For Ba2ZrTiO6 (P4/mmm), which strain along [100] under uniaxial stress gives a mean nearest-neighbour distance of 2.1832 Å, within 0.0007 Å? We answer this with calculations in LAMMPS, using rigid-ion Morse. Calculations can be run only at the following settings: -1.2, 0, +1.2 and +2.4 %.

The first run, at 0 %, gives 2.1785 Å. The current value is too low. It is known that stretching a crystal usually moves its atoms apart, so the appropriate next step is +2.4 %, for which the value is 2.1832 Å. The result falls within the tolerance, so no further runs are needed. In all, two runs were made.